## Adjustment of the mean nearest-neighbour distance of ZnCu7 (P2/m) by strain along [100] under uniaxial stress

At which strain along [100] under uniaxial stress does the mean nearest-neighbour distance of ZnCu7 (P2/m) come to 2.502 Å, to within 0.002 Å? Calculations with PBEsol in the unnamed plane-wave code are used to answer this. Calculations are available only at the following settings: -3, -2, -1 and 0 %.

At 0 %, the initial calculation yields 2.521 Å. So far the result is too high. It is known that stretching a crystal usually moves its atoms apart. The search therefore moves to -2 %, which yields 2.502 Å. The result is within the tolerance, so no further run is needed. In total, two runs were made.